**Finding the thickness of a film with (11-20) faces that gives AuPt (WC type) a chosen mean nearest-neighbour distance**

The aim here is a mean nearest-neighbour distance of 2.6776 Å for AuPt (WC type), to within 0.0020 Å, by adjusting the thickness of a film with (11-20) faces. Each trial is a calculation with LDA in SIESTA. It helps to keep in mind that the calculations cover just 4.2, 6.9, 9.7 and 12.5 Å, and nothing beyond these settings.

At 12.5 Å, the starting point, the result is 2.6812 Å. The first run already used a setting at one end of the available range, and its result came out too high. That leaves only settings on one side to try, so the next run uses 9.7 Å. It gives 2.6763 Å. The target of 2.6776 Å has now been reached closely enough, and the search finishes after two runs.